### Target band gap for Ga3InO6 (Cm): search over share of Ga replaced by Al

The share of Ga replaced by Al is sought at which Ga3InO6 (Cm) has a band gap of 4.53 eV, to within 0.08 eV. The band gap is calculated with HSE06@PBE using GPAW 26.7.0. Structural relaxation preceded these calculations and was carried out with PBE. Runs can be performed at 0, 16.7, 66.7, 83.3 and 100 %, and at no other setting.

Run 1 is made at 100 % and gives 4.80 eV. The first run used the extreme setting at one end of the available range, and its value was already too high. Only settings on one side of it could therefore bring the value down, and the next run used 66.7 %, which gave 4.34 eV. From a straight line through the two latest runs, the target lies at about 80 %. The nearest setting available is 83.3 %. It gives 4.56 eV. This meets the target within the tolerance. In total, three runs were needed.